The formation energy across crystals that contain strontium: a search for a set value

This search looks for a crystal with a formation energy of -1.3946 eV/atom, within 0.0900 eV/atom, among 9 crystals that contain strontium. Each candidate is calculated separately with PBE as implemented in VASP 6.6.1. The mean nearest-neighbour distance of each candidate is known from earlier calculations and is listed below.

| candidate | mean nearest-neighbour distance (Å) |
|---|---|
| BaSrTiPbO6 (Pmm2) | 2.119 |
| Sr2RhS2O2 (Imm2) | 2.291 |
| BaSrHf2O6 (Cmcm) | 2.221 |
| SrSnBi2 (I4/mmm) | 3.494 |
| Sr2ZrHfO6 (Pmma) | 2.180 |
| Sr2Zr2TeSe5 (Amm2) | 2.811 |
| Sr5SbP2O12 (P2/m) | 1.972 |
| BaSr2Nb3O9 (P4/mmm) | 2.203 |
| SrTi2SnS6 (P4/mmm) | 2.575 |

Earlier results for crystals that contain strontium show that those with a larger mean nearest-neighbour distance mostly have a higher formation energy. This guides the choice of candidates.

SrSnBi2 is calculated first. Its formation energy is -0.3748 eV/atom. This is above the target, so a crystal with a smaller mean nearest-neighbour distance is taken next: Sr2Zr2TeSe5, with a mean nearest-neighbour distance of 2.811 Å. It gives -1.4046 eV/atom. With this result the target of -1.3946 eV/atom is met within the tolerance, and the search among the crystals ends here.